# Screening crystals that contain niobium for a specified effective hole mass

Find, among 12 crystals that contain niobium, one with an effective hole mass of 0.81 mₑ within 0.04 mₑ. Each candidate is calculated in turn with PBEsol in VASP.

Start from band gap, known for each candidate from earlier calculations.

| candidate | band gap (eV) |
|---|---|
| NbTl3Se4 (I-43m) | 1.85 |
| Li7NbO6 (R3) | 3.81 |
| BaSrNb4O12 (P2/m) | 3.62 |
| TaNb2SbO10 (P4mm) | 1.05 |
| Na2TaNbS6 (R3) | 0.81 |
| TaNb5N10 (Cm) | 0.75 |
| K6NbSbSe8 (R3) | 1.43 |
| NbGaPt (half-Heusler) | 0.49 |
| Ta3NbRu4Sb4 (P-43m) | 0.47 |
| CsNbWO6 (Imma) | 2.79 |
| CsNb2SbO7 (P4/mmm) | 1.47 |
| TaNb3Al4O16 (Immm) | 1.49 |

Use the trend found earlier for crystals that contain niobium: a larger band gap mostly means a larger effective hole mass.

1. Candidate 1 is Ta3NbRu4Sb4, which gives 0.66 mₑ.
2. To bring the value up, we choose a larger band gap. Na2TaNbS6 has 0.81 eV and gives 0.81 mₑ.

This is the one looked for. It agrees with 0.81 mₑ within the tolerance.